Target for LiBO2 (P2_1/c): volume per atom of 8.72 Å³, tolerance 0.06 Å³. The setting varied is pressure. Calculations use PET-OMAD-S in UPET. The available settings are 0, 2, 4 and 6 GPa, and no others can be run.

At 0 GPa the result is 9.29 Å³. As pressure lowers the volume per atom, a value that is too high calls for a step toward 4 GPa. That run gives 8.36 Å³. A straight line through the last two runs reaches the target near 2.5 GPa. Nearest available setting 2 GPa gives 8.74 Å³. The target is met within tolerance after three runs. No further runs.

The table below lists every run from this entry in order of execution.

| pressure (GPa) | volume per atom (Å³) |
|---|---|
| 0 | 9.29 |
| 4 | 8.36 |
| 2 | 8.74 |